Which of these 9 crystals that contain tin has a volume per atom of 10.886 Å³, within 0.300 Å³? The volume per atom is calculated for one candidate at a time with SevenNet-l3i5+D3(BJ) in SevenNet.

The mean atomic mass of each candidate is known in advance and listed here.

\begin{tabular}{lrr}
\hline
candidate & structure & mean atomic mass (u) \\
\hline
Li6SiSn2F18 & P3 & 24.04 \\
ZnSnO3 & R3m & 46.42 \\
Cs2SnI3Cl3 & R3m & 96.84 \\
GeSnO4 & P2\_1/c & 42.56 \\
ZnSn3O4 & I4mm & 60.69 \\
BaSrSn2O4 & P2\_1 & 65.80 \\
MgCd2Sn3O6 & P4mm & 58.44 \\
Sr2HfSnO6 & I4/m & 56.84 \\
Sr2TiSnO6 & Pmm2 & 43.78 \\
\hline
\end{tabular}

We can use a trend seen before in crystals that contain tin: a higher mean atomic mass mostly comes with a larger volume per atom. It points to the next candidate.

The search opens with ZnSnO3, whose volume per atom is 12.098 Å³.

Since the result is too high, we turn to Sr2TiSnO6, which has a lower mean atomic mass (43.78 u). It gives 12.876 Å³.

With Sr2TiSnO6 the result moved further from the target, so the mean atomic mass is only a rough guide. We continue. Since the result is too high, we turn to GeSnO4, which has a lower mean atomic mass (42.56 u). It gives 10.940 Å³.

This is the crystal we were looking for, so the search stops here.